We sought the share of Ga replaced by In at which the volume per atom of ScGaN2 (P4/mmm) reaches 11.05 Å³, within 0.07 Å³, using MACE-MPA-0+D3(BJ) calculations in MACE 0.3.16. The calculations are limited to 0, 33.3, 66.7 and 100 %.

The starting point was 66.7 %, which gave 11.46 Å³.

The result exceeded the target. A second run at 0 % was needed to see which way to move, and it gave 10.54 Å³.

A straight line through the last two runs reaches the target at about 37 %. The nearest available setting is 33.3 %, which gave 11.00 Å³.

This meets the tolerance. In total, the search required three runs.